Using PBEsol+D3 calculations in SIESTA, one crystal at a time, we look among 12 crystals of four elements for a formation energy of −0.77 eV/atom, within 0.04 eV/atom.

The table below lists, for each candidate, the volume per atom obtained in earlier calculations.

```
candidate,structure,volume per atom (Å³)
Ga6Sb2As3P,P1,24.089
Cu2HgSiSe4,I-42m,22.135
AlGaCu2Se4,I-4,21.405
AlIn4SbP4,I-4,25.734
AlGaIn2O6,P-6m2,11.314
MgGaInSe4,R3m,25.210
Na3CaLuSe4,P-43m,28.625
AlGaCu2S4,I-4,18.072
Al2AgAuS4,I-4,20.267
GaAg2BTe4,I-4,26.455
In6SbAs3P2,Cm,28.178
AlGaCu2Te4,I-4,26.782
```

Earlier results for crystals of four elements show that those with a larger volume per atom mostly have a higher formation energy, and we use this to guide the choice among the candidates. The search opens with AlGaIn2O6, whose formation energy is −2.14 eV/atom. That falls short, so we pick a candidate with a larger volume per atom, namely Cu2HgSiSe4 (22.135 Å³), which yields −0.21 eV/atom. Joining the last two results by a straight line, we expect the target near a volume per atom of 18.995 Å³. The closest remaining candidate is AlGaCu2S4, at 18.072 Å³, which yields −0.81 eV/atom. This crystal is therefore the one we were looking for.